The task was to find the strain along [11-20] under uniaxial stress that brought the minimum direct gap of WMo3S8 (P-6m2) to 1.492 eV, within 0.007 eV. Each run was a PBE+D3(BJ) calculation done in GPAW 26.7.0. We restricted ourselves to -1.5, -0.75, 0, +0.75 and +1.5 %, because no calculations could be carried out at any other setting.

We started at 0 % and got 1.559 eV. We were above the target and did not yet know the direction, so we tested -0.75 %. The result was 1.592 eV. A straight line through the last two runs reached the target at about +1.52 %. The nearest setting available was +1.5 %, which gave 1.490 eV. That was close enough, and the search ended here.

To review the procedure, the table below shows every run in the order in which it was performed.

```json
[
  {"strain (%)": 0, "minimum direct gap (eV)": 1.559},
  {"strain (%)": -0.75, "minimum direct gap (eV)": 1.592},
  {"strain (%)": 1.5, "minimum direct gap (eV)": 1.490}
]
```